Here is how I searched the 11 films with (11-20) faces for one with an ionisation energy of 5.680 eV, to within 0.060 eV. Each ionisation energy was calculated separately with PBEsol in GPAW.

From earlier calculations, the band gap of each candidate is already known, as the table below shows.

```
candidate          crystal structure    film  band gap (eV)
YScAlN3(11-20)                  P3m1   8.0 Å           0.69
Ag2BrCl(11-20)                  R-3m   5.9 Å           0.58
MgZnCdO3(11-20)                 P3m1  10.0 Å           1.12
Cd2SnTeSe2(11-20)               P3m1   8.4 Å           0.31
TaSi2C3(11-20)                  P3m1   6.3 Å           0.22
NbSiC2(11-20)                 P6_3mc   6.4 Å           0.49
InBAs2(11-20)                    R3m   7.6 Å           0.45
Ga3SbAs2(11-20)                 P3m1   4.1 Å           1.30
CsBiF6(11-20)                    R-3   4.0 Å           3.55
GaInAsN(11-20)                  P3m1   7.5 Å           0.60
GeSnPCl(11-20)                   R3m   3.9 Å           0.62
```

Earlier results for films with (11-20) faces show that those with a larger band gap mostly have a higher ionisation energy, and I used this to guide the choice.

1. To begin with I took Ag2BrCl(11-20), which gave 5.445 eV.
2. The value fell short, so I went on to GeSnPCl(11-20), whose band gap of 0.62 eV is larger. It came out at 4.508 eV.
3. GeSnPCl(11-20) did not behave as the rule of thumb suggested and moved the result away from the target. Evidently the band gap is not the whole story, and I kept going. Since the result was below the target, I moved to MgZnCdO3(11-20), with a larger band gap of 1.12 eV, and got 5.652 eV.

That matches 5.680 eV, so this crystal is the one the search was after.